Calculations with GPAW 26.7.0 at the HSE06@PBE level were carried out candidate by candidate to find which of 11 crystals that contain strontium has a minimum direct gap of 5.625 eV within 0.200 eV. The geometries were taken from earlier relaxations performed with LDA.

Each candidate's mean atomic mass, known in advance, is listed below.

| candidate | mean atomic mass (u) |
|---|---|
| Sr2TaBiO6 (I4/m) | 66.1 |
| SrZrO3 (Amm2) | 45.4 |
| BaSrHf2O6 (P4/mmm) | 67.8 |
| SrSe (rock salt) | 83.3 |
| SrCdO2 (R-3m) | 58.0 |
| SrSnS2 (P2_1/c) | 67.6 |
| SrAu2S4 (I4_1/a) | 87.1 |
| SrClF (P4/nmm) | 47.4 |
| Sr2ZrPbO6 (P4/mmm) | 57.0 |
| Sr3W2O9 (R-3c) | 55.3 |
| Sr2ZrHfS2O4 (I4/m) | 57.3 |

For crystals that contain strontium, earlier results indicate that the minimum direct gap is mostly smaller where the mean atomic mass is higher. We use this to guide the choice. For the first candidate, SrCdO2, the calculation gives 3.925 eV. With the result below the target, we turned to SrZrO3, whose mean atomic mass of 45.4 u is lower, and found 5.729 eV. This matches the target of 5.625 eV within the tolerance, so this crystal is the one in question.